**Selecting among crystals that contain indium by minimum optical phonon frequency**

For 11 crystals that contain indium, the minimum optical phonon frequency is calculated with MACE-MPA-0 in MACE 0.3.16, candidate by candidate, until one reaches 93.2 cm⁻¹ within 1.0 cm⁻¹. The following table lists the bulk modulus for each candidate, taken from earlier calculations.

```
candidate	structure	bulk modulus (GPa)
Sc4GaInN6	Pm	185.04
Sc2GaIn2N5	R3m	174.43
InAuSb2	P-4m2	42.90
AlGaIn2Sb4	Pmm2	45.64
La2InCu	P4/mmm	45.04
AlGaIn3Sb5	Cm	44.38
LiMg2In2Ir3	P-4m2	124.37
AlIn5SbAs5	Pm	51.33
AlGaIn2O4	P-3m1	131.40
GaIn4Sb5	I-4m2	42.26
Al3GaIn3P7	R3m	79.70
```

Among crystals that contain indium, a higher bulk modulus mostly goes with a higher minimum optical phonon frequency, according to earlier results. This guides the choice of candidates.

The first run, for AlGaIn2O4, yields a minimum optical phonon frequency of 43.0 cm⁻¹. Too low. The next candidate, Sc4GaInN6, has a higher bulk modulus of 185.04 GPa and gives 93.4 cm⁻¹. The result is close enough to the target, and the search stops at this crystal.